This search concerned the biaxial strain in the (0001) plane needed for NbMoS4 (P-6m2) to reach a volume per atom of 17.65 Å³, within 0.04 Å³. The volume per atom was calculated with GFN1-xTB, using tblite 0.8.0. Only the settings 0, +1, +2 and +3 % were available for the runs.

A first run was made at +3 % and gave 17.93 Å³.

The result up to this point had been too high. As stretching a crystal usually gives it more volume, +2 % lay on the side that should correct this, and it gave 17.64 Å³.

This was within the tolerance, and the search ended there.

An interpolation between the runs placed exactly 17.65 Å³ at about +2.03 %.